The aim is to find the biaxial strain in the (001) plane at which Ti4CN (I-4m2) has a strain normal to the plane of −1.07 %, to within 0.10 %. Calculations were carried out with GFN1-xTB in tblite. Results can be obtained at -1, -0.5, +0.5 and +1 %, but not at intermediate or further settings.

The search begins at +0.5 %, where the result is −0.57 %. The result up to this point is too high. Given that a crystal that is stretched in a plane usually gets thinner across it, the setting +1 % is taken next, and it gives −1.14 %. As this lies within the tolerance around the target value, −1.07 %, the search stops here after two runs. By interpolation between the calculated points, the value −1.07 % corresponds to approximately +0.939 %.